## Searching crystals of two elements for a target volume per atom

Which of 9 crystals of two elements has a volume per atom of 38.0 Å³, within 0.8 Å³? The volume per atom is calculated with LAK in VASP 6.6.1, one candidate at a time.

The table below gives the known mean atomic mass of each candidate.

| candidate | structure | mean atomic mass (u) |
|---|---|---|
| TiSe | zinc blende | 63 |
| PbSe | rock salt | 143 |
| GaP | wurtzite | 50 |
| TlSn | P4/mmm | 162 |
| TaCo3 | Cu3Au type | 89 |
| PbTe | rock salt | 167 |
| BAs | zinc blende | 43 |
| EuS | rock salt | 92 |
| MgSi | Cmcm | 26 |

The choice is guided by a trend seen earlier for crystals of two elements. Those with a higher mean atomic mass mostly show a larger volume per atom.

1. The search begins with TiSe, whose volume per atom is 24.5 Å³.
2. That is below the target, so the next candidate has a higher mean atomic mass: PbSe, at 143 u. It gives 31.6 Å³.
3. The value falls short, so the next choice is PbTe, with a higher mean atomic mass of 167 u. It comes out at 37.8 Å³.

PbTe meets the target with 37.8 Å³, after three runs.